## Adjusting biaxial strain in the (0001) plane to reach a target maximum zone-centre phonon frequency without LO shift in SnSeS (P3m1)

At which biaxial strain in the (0001) plane does the maximum zone-centre phonon frequency without LO shift of SnSeS (P3m1) reach 284.0 cm⁻¹, within 1.0 cm⁻¹? Calculations with PBE+D3(BJ) in Quantum ESPRESSO answer the question. Calculations are available only at 0, +1, +2 and +3 %.

The calculation at 0 %, the first in the series, gives 306.1 cm⁻¹.

The search began at the end of the range of settings, where the result came out too high. This leaves settings on one side only. With +1 % the calculation gives 299.1 cm⁻¹.

On a straight line through the last two runs, the target falls at roughly +3.2 %. The next run is therefore at +3 %, which gives 284.6 cm⁻¹.

That is close enough to the target of 284.0 cm⁻¹, and the search stops here.